Finding a wanted density within crystals that contain hydrogen

The aim was to find which of 9 crystals that contain hydrogen had a density of 4.3 g/cm³, within 0.1 g/cm³. The density was calculated for one candidate at a time with PBE in GPAW 26.7.0.

Each candidate's mean atomic mass was available in advance and is tabulated here.

| candidate | mean atomic mass (u) |
|---|---|
| CsSbH2O4 (P2_1) | 40.09 |
| K3NaH4 (Pm-3m) | 18.04 |
| Na3AsP2H18 (P-3m1) | 9.33 |
| AlTlH4 (C2/c) | 39.23 |
| ZrSnH3 (Cmcm) | 42.59 |
| Sr2BiH (P4/mmm) | 96.31 |
| KCuH3 (cubic perovskite) | 21.13 |
| BaMgFeH6 (F-43m) | 24.84 |
| ZrTiH2 (Pm) | 35.28 |

Earlier data on crystals that contain hydrogen linked a higher mean atomic mass with a higher density in most cases. This relation, limited to crystals that contain hydrogen, directed the search. Candidate 1, AlTlH4, gave a density of 5.4 g/cm³. The result lay above the target. The next candidate, KCuH3, had a lower mean atomic mass (21.13 u) and gave 3.4 g/cm³. From the last two points, a straight line gave about 29.27 u for the mean atomic mass at the target. BaMgFeH6, with 24.84 u, was nearest among those left and gave 3.8 g/cm³. The result lay below the target. The next candidate, ZrTiH2, had a higher mean atomic mass (35.28 u) and gave 5.1 g/cm³. Across four runs, the closest result was 3.8 g/cm³, obtained for BaMgFeH6. The search rule and these results indicated that the wanted crystal should have a mean atomic mass between 24.84 u and 35.28 u. None of the untried candidates fell between these values, so the search ended without a match.